Finding the biaxial strain in the (001) plane at which NbCl3O (P4_2/mnm) reaches a target volume per atom

Calculations with rev-vdW-DF2 in VASP are used to find the biaxial strain in the (001) plane at which the volume per atom of NbCl3O (P4_2/mnm) equals 21.10 Å³ to within 0.08 Å³. Only the settings -3.6, -2.4, -1.2 and 0 % were available for the runs.

With 0 % as the first setting, the result is 22.67 Å³. It is known that stretching a crystal usually gives it more volume. With the present value too high, the next run therefore uses −2.4 %, which yields 21.63 Å³. From a straight line through the last two points, about −3.6 % should reach the target. Running at the nearest setting, −3.6 %, gives 21.13 Å³. The run at −3.6 %, with 21.13 Å³, meets the target of 21.10 Å³. In all, three runs were needed.